## Identification of a crystal with a prescribed density of states near the Fermi level among films that contain ruthenium

A density of states near the Fermi level of 0.956 states/eV per atom, within 0.020 states/eV per atom, is sought among 9 films that contain ruthenium. For this purpose, the candidates are calculated individually with the unnamed plane-wave code at the r2SCAN level.

For each candidate, the mean nearest-neighbour distance has been obtained in earlier calculations. These values are collected in the table below.

```
candidate,crystal structure,film,mean nearest-neighbour distance (Å)
Al5Ni2PtRu2(110),P4/mmm,8.5 Å,2.482
LuRu2Si2(100),I4/mmm,8.3 Å,2.480
ThRu2B2(001),Fddd,10.0 Å,2.196
RuSn2(100),I4/mcm,15.9 Å,2.712
Pt3Ru2(10-11),R-3m,4.7 Å,2.576
Al5Cu3Ru2(100),C2/m,12.1 Å,2.482
V2Ru3Ge2(11-20),R3m,4.1 Å,2.367
Al3CoRhRu(010),Amm2,6.2 Å,2.497
ThRu2Ge2(100),I4/mmm,8.5 Å,2.549
```

Earlier results for films that contain ruthenium show that those with a larger mean nearest-neighbour distance mostly have a higher density of states near the Fermi level. This was used to guide the choice of candidates.

The first candidate is LuRu2Si2(100), for which a density of states near the Fermi level of 0.598 states/eV per atom is obtained.

Since the value is too low, the search moves to a larger mean nearest-neighbour distance. For Pt3Ru2(10-11), with 2.576 Å, 1.459 states/eV per atom is obtained.

The straight line through the latest two results reaches the target near a mean nearest-neighbour distance of 2.520 Å. Al3CoRhRu(010), whose mean nearest-neighbour distance of 2.497 Å is the closest of the remaining candidates, is calculated next and gives 0.633 states/eV per atom.

From a linear estimate, a mean nearest-neighbour distance of about 2.528 Å is expected to give the target. The calculation is therefore performed for ThRu2Ge2(100) (2.549 Å), the closest remaining candidate, giving 0.637 states/eV per atom.

The search was concluded without a match. The mean nearest-neighbour distance required to reach 0.956 states/eV per atom was estimated from the preceding results and the guiding rule to lie between 2.549 Å and 2.576 Å, but none of the untried candidates has a value in that range. The nearest value, 0.637 states/eV per atom, was found for ThRu2Ge2(100).